Which of 11 crystals of space group I4mm has a Fermi velocity of 3.077 ×10⁵ m/s, within 0.100 ×10⁵ m/s? The Fermi velocity is calculated with r2SCAN in the unnamed code, one candidate at a time. The geometries come from a prior relaxation with PBEsol. The mean atomic mass of each candidate is known in advance:

```
candidate  mean atomic mass (u)
TiAlCu                    46.13
AlNiPt                    93.58
TiVCd                     70.41
AlNiCu                    49.74
AlCuRu                    63.87
HfVCd                    113.95
ScVCd                     69.44
FeCoNi                    57.82
LuVCd                    112.77
CoNiCu                    60.39
AlCoCu                    49.82
```

Earlier results show a trend for crystals of space group I4mm. Those whose mean atomic mass is higher mostly have a lower Fermi velocity, and this guides the selection. First, CoNiCu is calculated. Its Fermi velocity is 3.940 ×10⁵ m/s. To bring the value down, TiVCd is chosen for its higher mean atomic mass of 70.41 u. It yields 2.585 ×10⁵ m/s. A linear estimate from the last two results points to a mean atomic mass near 66.77 u. The closest remaining candidate is ScVCd, at 69.44 u, with 2.554 ×10⁵ m/s. Against expectation, ScVCd moves the result away from the target. The mean atomic mass is therefore not the only factor, and further candidates follow. Since the value is below the target, the next candidate has a lower mean atomic mass: AlCuRu at 63.87 u, giving 3.082 ×10⁵ m/s. This is the crystal the search was looking for.